We seek the pressure at which Cu (hcp) has a mean nearest-neighbour distance of 2.502 Å (tolerance 0.002 Å). The mean nearest-neighbour distance is calculated with PET-OMAD-S, using UPET. Only 0, 3, 6 and 9 GPa may be used as settings for the runs.

Starting at 0 GPa, the calculation gives 2.518 Å. The current result is too high. Given that pressure usually brings the atoms closer together, 3 GPa is the sensible next choice, and it yields 2.502 Å. That lies within the tolerance, and the search is complete after two runs.